Which of 11 crystals that contain platinum has a Debye temperature of 293.21 K, within 8.00 K? Candidates are run in turn with SevenNet-l3i5 in SevenNet.

Table of volumes per atom for all candidates, taken from earlier calculations:

```
candidate    structure  volume per atom (Å³)
Pt4Si5Ge3        P-43m                  16.8
Mn3Pt       Cu3Au type                  12.4
Ni3PtSi3Ge          Pm                  13.3
Cu2Pt2Te3S      I4/mmm                  19.9
CoCuPt            P3m1                  12.8
Al3NiPtIr         P4mm                  13.6
Ti2NiPtSi2      Pmn2_1                  14.2
Co2NiPtSi8         R3m                  13.6
AuPt              R-3m                  16.8
Ta2Al3Pt      P6_3/mmc                  15.7
Al4CoNiPt2          Pm                  13.5
```

In earlier results for crystals that contain platinum, volumes per atom and Debye temperatures mostly moved in opposite directions: a larger volume per atom, a lower Debye temperature. This trend guides the selection here. First candidate: Ti2NiPtSi2. Calculated Debye temperature: 399.97 K. The result is too high. Pt4Si5Ge3, with a larger volume per atom (16.8 Å³), follows and gives 158.56 K. Fitting a straight line to the last two results gives a volume per atom near 15.3 Å³. Ta2Al3Pt, with 15.7 Å³, is closest among those left and returns 289.97 K. This crystal meets the target, and no further candidates need to be checked.